Dependence of the density of Zn2PdRu (Pmm2) on biaxial strain in the (010) plane

Calculations with UPET 0.3.1 at the PET-MAD-S 1.6 level are used to find the biaxial strain in the (010) plane at which Zn2PdRu (Pmm2) has a density of 10.171 g/cm³ ± 0.008 g/cm³. The permitted settings are -0.5, 0, +0.5 and +1 %. No other values can be requested.

Starting value: 10.115 g/cm³ at 0 %. Value so far: too low. Physically, stretching a crystal usually lowers its density. The search therefore moves to −0.5 %, with the result 10.175 g/cm³. This value meets the target within the tolerance, and the search is finished after two runs.